The task is to find the thickness of a film with (11-20) faces at which the surface energy of Si3C (P3m1) reaches 1.0 J/m², within 0.1 J/m². This is determined by calculations with r2SCAN in GPAW 26.7.0. Permitted settings for the runs: 5.1, 6.7, 8.4 and 10.1 Å.

At 8.4 Å, the calculated value is 0.7 J/m².

The value is too low, and the direction of change is not yet known, so a second run is made at 10.1 Å, giving 0.6 J/m².

The last step went in the wrong direction, so the next run is at 6.7 Å, on the other side. It gives 0.8 J/m².

The target has not yet been reached in this direction, and 5.1 Å is tried next. The result is 1.1 J/m².

The deviation from the target is within the tolerance, which ends the search.